For Al9CuAg2 (P4/mmm), we want to find the biaxial strain in the (001) plane at which the mean nearest-neighbour distance comes to 2.8016 Å, within 0.0010 Å. We answer this with calculations using PBEsol in GPAW. It helps to know from the start that runs are possible only at 0, +0.8, +1.6 and +2.4 % and at no setting in between.

Our first calculation is at +2.4 %, and the result is 2.8143 Å. Let us use what we know from physics. The current value is too high, and stretching a crystal usually moves its atoms apart. That points us toward +0.8 %, and the calculation gives 2.8010 Å. Because this is within the tolerance, the search is finished after two runs.